**Finding the pressure that gives ZrHfAl4C5 (R3m) a desired change in volume per atom**

At which pressure does the change in volume per atom of ZrHfAl4C5 (R3m) come to −1.4 %, within a tolerance of 0.1 %? To answer this, a series of LDA calculations was run in VASP. Calculations are available only at 1.5, 3, 4.5 and 6 GPa, so the answer can be given only in terms of these settings.

The search begins at 1.5 GPa, where the calculation yields −0.7 %. The opening run used a setting at the limit of the range, and its value turned out to be too high. This left only one side of the range open, so the search moved on to 4.5 GPa, where the value was −2.1 %. Drawing a straight line through the two most recent runs places the target at roughly 3.0 GPa, so the next run is made at the nearest available setting, 3 GPa, and gives −1.4 %. This falls within the tolerance around the target of −1.4 %, so the search closes after three runs.

For reference, the table that follows lists every run discussed so far, arranged in the sequence in which it was performed.

```
pressure (GPa)  change in volume (%)
1.5                             −0.7
4.5                             −2.1
3                               −1.4
```